## Finding the strain along [0001] under uniaxial stress that gives Ga2AsP (P3m1) the wanted band gap

For Ga2AsP (P3m1), the task is to tune the strain along [0001] under uniaxial stress until the band gap is 0.760 eV to within 0.009 eV. The calculations were done with PBEsol in CP2K. For the geometries, I used structures that had already been relaxed with LDA, a different method. Only -0.8, 0, +0.8 and +1.6 % are available as settings for the runs, so intermediate values can't be checked directly.

The first setting tried is 0 %, which gives 0.643 eV.
That falls short of the target. To find the direction, the second run is at -0.8 %, giving 0.579 eV.
Drawing a straight line through the last two results puts the target at roughly +1.46 %. The closest available setting, +1.6 %, gives 0.755 eV.
That's within the tolerance, so the search is done.